Using PW91 in GPAW 26.7.0, we search for the biaxial strain in the (111) plane that gives Mg2OsH6 (Fm-3m) a density of 5.34 g/cm³, within a tolerance of 0.01 g/cm³. Calculations can be done at -1, 0, +1 and +2 % and at no other settings.

Starting at 0 %, we obtain 5.49 g/cm³.

The current value is too high. From physics, stretching a crystal usually lowers its density, so the search moves on to +2 %. The result is 5.34 g/cm³. This lands close enough to 5.34 g/cm³, and we stop.